An effective electron mass of 0.67 mₑ, within 0.02 mₑ, is sought among 12 crystals of three elements. Candidates are calculated one after another with PBEsol in ABINIT 10.8.3. The following table shows the band gap for each candidate, taken from earlier calculations.

\begin{tabular}{lrr}
\hline
candidate & structure & band gap (eV) \\
\hline
Al2MoO6 & P-31m & 1.7 \\
Li8SnO6 & R-3 & 4.0 \\
MgGeO3 & R32 & 3.0 \\
HfSnO4 & I4\_1md & 2.2 \\
Al4SbAs3 & I-42m & 1.0 \\
LiAgCl2 & R-3m & 2.4 \\
KNbO3 & R3m & 2.1 \\
Li8GeO6 & R-3 & 4.2 \\
In4SeS3 & Pm & 0.7 \\
ScInN2 & P-4m2 & 1.3 \\
B4P3N & P-43m & 0.5 \\
Ga5SbP4 & I-4m2 & 0.7 \\
\hline
\end{tabular}

For crystals of three elements, earlier results link a larger band gap with a larger effective electron mass in most cases. The choice of the next candidate followed this rule.

The search starts with In4SeS3. The result is 0.23 mₑ. This falls short of the target. KNbO3 is chosen next, since its band gap of 2.1 eV is larger. The result is 0.65 mₑ. At 0.65 mₑ, KNbO3 meets the target of 0.67 mₑ. This took two runs in all.